Which of 12 lead-doped crystals has a substitution energy of 2.56 eV, within 0.20 eV? To answer this, the substitution energy is calculated for one candidate at a time with r2SCAN in the unnamed code.

Previous calculations give the change in volume per atom for each of the candidates. These values are set out in the table that follows.

| candidate | crystal structure | defect | change in volume (%) |
|---|---|---|---|
| Ga2In2AsN3 | R3m | Pb-doped, cell of 32 atoms | 1.55 |
| Au5Sn | R32 | Pb-doped, cell of 24 atoms | 1.32 |
| AlSb | zinc blende | Pb-doped, cell of 54 atoms | 1.30 |
| NiSi2 | fluorite | Pb-doped, cell of 48 atoms | 5.40 |
| GaIn2AsP2 | Cm | Pb-doped, cell of 36 atoms | 1.38 |
| Al | I4/mmm | Pb-doped, cell of 36 atoms | 2.97 |
| WSi2 | I4/mmm | Pb-doped, cell of 48 atoms | 2.88 |
| FeCo | CsCl type | Pb-doped, cell of 32 atoms | 3.08 |
| NbN | NiAs type | Pb-doped, cell of 36 atoms | 2.54 |
| Al3Pt2 | P-3m1 | Pb-doped, cell of 45 atoms | 1.63 |
| InAgS2 | I-42d | Pb-doped, cell of 32 atoms | 1.46 |
| GaInSb2 | R3m | Pb-doped, cell of 32 atoms | 1.32 |

Earlier results for lead-doped crystals show that those with a larger change in volume per atom mostly have a higher substitution energy. This trend, which holds for lead-doped crystals, guides the choice of candidates.

Beginning with Pb-doped WSi2, the result is 8.50 eV. Too high, so the search moves to a smaller change in volume per atom. Pb-doped AlSb, at 1.30 %, yields 1.38 eV. A straight line through the last two results puts the target at a change in volume per atom of about 1.56 %. Of the candidates left, Pb-doped Ga2In2AsN3 comes closest (1.55 %), and it gives 2.21 eV. Joining the last two results by a straight line gives a change in volume per atom of about 1.66 % for the target. Pb-doped Al3Pt2, with 1.63 %, is the closest of those remaining and gives 2.58 eV. With 2.58 eV, Pb-doped Al3Pt2 meets the target of 2.56 eV, after four runs.